Goal: a minimum direct gap of 3.794 eV for LiAlO2 (P4_12_12), within 0.020 eV, by adjusting the thickness of a film with (001) faces. Calculations: PBEsol, the unnamed code. The only settings available for runs are 4.7, 7.8, 11 and 14.1 Å.

First run: 14.1 Å, result 3.901 eV. Since the starting setting was already an extreme one and the result was too high, I could only move in one direction. The next run, with 7.8 Å, gives 3.786 eV. The target of 3.794 eV is met within the tolerance, and the search stops.